Finding the share of Cl replaced by Br that gives Cs2TeCl6 (Fm-3m) a chosen effective electron mass

This search looks for the share of Cl replaced by Br at which the effective electron mass of Cs2TeCl6 (Fm-3m) equals 0.38 mₑ, to within 0.01 mₑ. All runs are done with PBEsol in CP2K 2026.2. Runs can only be done at 0, 16.7, 50, 83.3 and 100 %.

The search starts at 83.3 %. The result is 0.41 mₑ.
Too high so far. To learn the direction, a second run is made at 16.7 %, giving 0.56 mₑ.
A straight line through the last two runs reaches the target at about 97 %. The nearest available setting is 100 %, which gives 0.38 mₑ.
That lies within the tolerance around the target of 0.38 mₑ. The search stops here.